In this exercise we look for the biaxial strain in the (001) plane at which AlGa2In2Sb5 (Imm2) has a density of 5.083 g/cm³, within 0.020 g/cm³. The calculations are done with PBE in VASP. Only the settings -3, -1.5, 0, +1.5 and +3 % are open to calculation, so the search proceeds over this list alone.

The first run, at −1.5 %, gives 5.213 g/cm³. At this stage the value is too high. It is known that stretching a crystal usually lowers its density, and so the setting 0 % should bring the value closer to the target. The run gives 5.129 g/cm³. A straight line through the last two runs reaches the target at about +0.8 %. The nearest available setting is +1.5 %, and it gives 5.053 g/cm³. The search therefore ends without a setting that satisfies the tolerance. Between the neighbouring settings 0 % and +1.5 % the result passes through the target of 5.083 g/cm³, but neither run lands close enough to it. The best we can offer is +1.5 %, with 5.053 g/cm³. Interpolating linearly between the two results, we would expect to reach the target at about +0.9 %.